At which thickness of a film with (11-20) faces does the ionisation energy of AlGaAsN (P3m1) reach 4.89 eV, within 0.03 eV? This question is answered by calculations with PBEsol in VASP. Each run must use one of the following settings: 5.3, 7, 8.8 and 10.6 Å.

We begin at 5.3 Å and obtain 5.03 eV.

An initial value above the target, obtained at the limit of the range, left settings on only one side to try. Next was 7 Å: 4.91 eV. The result falls within the tolerance, and the search stops after two runs.